For BeO (wurtzite), the strain along [0001] under uniaxial stress giving a band gap of 7.53 eV within 0.02 eV is located with PBE calculations in Quantum ESPRESSO. Structures relaxed beforehand with PBEsol were used. Results can be obtained at -3, -1.5, 0, +1.5 and +3 % and at no intermediate or additional settings.

At 0 %, a value of 7.67 eV is obtained.

Too high. A second run at -1.5 % is needed to establish the direction and gives 7.71 eV.

The direction was wrong. A run on the other side, at +1.5 %, gives 7.54 eV.

This result lies within the tolerance of the target value, so no further runs were made.